The aim was to find the thickness of a film with (110) faces for which SnSe2 (I-42d) has an electron affinity of 4.948 eV, to a tolerance of 0.010 eV. Calculations were carried out with PBE in the unnamed code. Runs are available at 8.9, 13.4, 17.8 and 22.3 Å and at no other settings.

The first run was performed at 22.3 Å and gave 5.041 eV.

An extreme setting was used for the first run, and its value exceeded the target. The remaining candidates therefore all lay to one side of it. Moving to 13.4 Å gave 4.944 eV.

With this value inside the tolerance, the search was concluded.